## Looking for a crystal with a chosen effective electron mass among crystals that contain gallium

The question here was which of the 10 crystals that contain gallium reaches an effective electron mass of 0.04 mₑ to within 0.01 mₑ. I used TASK in GPAW and calculated the candidates one after the other. The atomic positions and cell shapes come from a relaxation that I had done before with PBEsol. From earlier calculations, I already knew the minimum direct gap of each candidate. These values are listed here:

\begin{tabular}{lrr}
\hline
candidate & structure & minimum direct gap (eV) \\
\hline
AlGa3O6 & Cm & 4.54 \\
ScGa2N3 & I-4m2 & 3.61 \\
GaN & wurtzite & 3.14 \\
AlGaO3 & R3m & 4.71 \\
AlGaInP3 & P3m1 & 2.18 \\
ScAlGaInO6 & Cm & 4.80 \\
Al2GaAs3 & I-4m2 & 2.37 \\
GaSb & zinc blende & 0.89 \\
GaN & zinc blende & 2.92 \\
GaIn2P3 & I-4m2 & 1.99 \\
\hline
\end{tabular}

For crystals that contain gallium, earlier results suggest that the effective electron mass is mostly larger when the minimum direct gap is larger. I used this rule to pick candidates.

My first calculation was for GaN (zinc blende), with a result of 0.19 mₑ. The value was too high. I therefore picked GaSb, with a smaller minimum direct gap of 0.89 eV, and got 0.04 mₑ. I took this crystal as the answer, having made two runs.